**Picking one of the films that contain gallium by its band gap**

Out of 9 films that contain gallium, we wanted the one whose band gap is 0.87 eV, give or take 0.05 eV. Each candidate was calculated in turn with PBEsol, using VASP. Here is the mean nearest-neighbour distance of each candidate, taken from earlier calculations:

\begin{tabular}{lrrr}
\hline
candidate & crystal structure & film & mean nearest-neighbour distance (Å) \\
\hline
Ga6As5P(010) & Cm & 11.9 Å & 2.40 \\
AlGa2N3(11-20) & P3m1 & 4.7 Å & 1.85 \\
GaAgO2(110) & I-42d & 5.4 Å & 1.88 \\
Li2GaIr(110) & F-43m & 10.5 Å & 2.50 \\
BaGaAg2(11-20) & R-3m & 9.1 Å & 2.83 \\
Al4GaSb4P(11-20) & R3m & 4.3 Å & 2.52 \\
Al2Ga5In3N10(11-20) & – & 8 Å, Al at the surface & 1.91 \\
ScGaN2(10-10) & R-3m & 5.4 Å & 1.93 \\
Al4GaSb5(100) & Imm2 & 6.5 Å & 2.66 \\
\hline
\end{tabular}

For films that contain gallium, earlier results suggest a trend: the mean nearest-neighbour distance and the band gap tend to move in opposite directions, so those with a larger mean nearest-neighbour distance mostly have a smaller band gap. This guides which one to pick. The search begins with BaGaAg2(11-20). Its band gap is 0.00 eV. The value is too low. Going to a smaller mean nearest-neighbour distance leads to Ga6As5P(010) at 2.40 Å, which gives 0.84 eV. This is close enough to the target of 0.87 eV, so the search ends here, after two runs.